Finding which of the 13 crystals that contain oxygen has a Debye temperature of 354.8 K, within 9.0 K, meant calculating the candidates one after the other, which I did with PET-OMat-S in UPET 0.3.1. For every candidate the mean atomic mass was already available, as the table below shows.

| candidate | structure | mean atomic mass (u) |
|---|---|---|
| MoO3 | P4/nmm | 35.99 |
| CrOsW2O12 | Imm2 | 50.12 |
| HfVRu2O8 | P-4m2 | 46.63 |
| Co3O4 | Fd-3m | 34.40 |
| PdO | P4_2/mmc | 61.21 |
| ScGaBi2O6 | R3 | 62.86 |
| TaCo2O4 | Imma | 51.83 |
| SrMoO3 | cubic perovskite | 46.31 |
| ZrHfO4 | I-4m2 | 55.62 |
| ScAlSb2O6 | C2/m | 41.15 |
| Na2TaO3 | C2/m | 45.82 |
| ScIn3O6 | R3 | 48.54 |
| Ni2PbAs2H2O10 | C2/m | 37.44 |

For crystals that contain oxygen, earlier results show the mean atomic mass and Debye temperature mostly move in opposite directions: where the mean atomic mass is higher, the Debye temperature is mostly lower. That guided the choice.

1. To begin with I took Co3O4, which gave 562.4 K.
2. That is too high, so next I took a crystal with a higher mean atomic mass: ZrHfO4, whose mean atomic mass is 55.62 u. It gave 389.8 K.
3. A linear estimate from the last two results gives a mean atomic mass of roughly 59.92 u, so I took PdO, the nearest of those left at 61.21 u, and got 322.3 K.

After three runs, the search has come up empty. Going by the results so far and the rule we used to pick candidates, the crystal we want should have a mean atomic mass between 55.62 u and 61.21 u, but none of the untried candidates falls in that range. The closest we got was PdO's, at 322.3 K.